Calculations with PET-OMAD-S in UPET are used to find the strain along [0001] under uniaxial stress at which the uniaxial stress of Ga2O3 (R-3c) matches −2.215 GPa, with a tolerance of 0.500 GPa. Runs were possible at -2, -1, +1 and +2 % only, and the discussion below is confined to these settings.

At −2 %, the initial calculation yields a value of −5.268 GPa.

At −1 %, the calculation gives −2.561 GPa. This setting was selected because the preceding value was too low and because more stretching needs more tensile stress. This lies within the tolerance, and the search therefore ends after two runs.